## The thickness of a hydrogen-capped film with (001) faces at which Si (diamond) reaches the target band gap

This search looks for the thickness of a hydrogen-capped film with (001) faces at which the band gap of Si (diamond) equals 2.14 eV, with a tolerance of 0.04 eV. The calculations are done with HSE06@PBE in GPAW. The crystal structures were relaxed beforehand with PBEsol. Calculations are available only at 5.4, 6.8, 8.2 and 9.5 Å.

At 6.8 Å, the starting point, the result is 2.39 eV. The result lies above the target. To learn which way to move, a second run is made at 9.5 Å. It gives 1.96 eV.

Between 6.8 Å and 9.5 Å the value crosses the target. A run at 8.2 Å, within that interval, gives 2.14 eV. With the target at 2.14 eV, the result falls within the tolerance. The search therefore stops.